We sought the strain along [0001] under uniaxial stress at which the volume per atom of BaPbSO (R3m) reaches 25.202 Å³, within 0.020 Å³, using MACE-MPA-0 calculations in MACE. Runs are available at -2, -1, 0, +1 and +2 % and at no other settings.

A calculation at 0 % gives a value of 24.993 Å³. Because stretching a crystal usually gives it more volume, a result that is too low points towards +1 %. The calculation at that setting gives 25.101 Å³.

A linear estimate based on the last two points places the target near +1.9 %. We therefore ran at +2 %, the closest setting available, and obtained 25.216 Å³. With the target of 25.202 Å³ now matched within the tolerance, the search ends after three runs.

The runs discussed in this section are tabulated below in order of execution.

```
strain (%)  volume per atom (Å³)
0                         24.993
1                         25.101
2                         25.216
```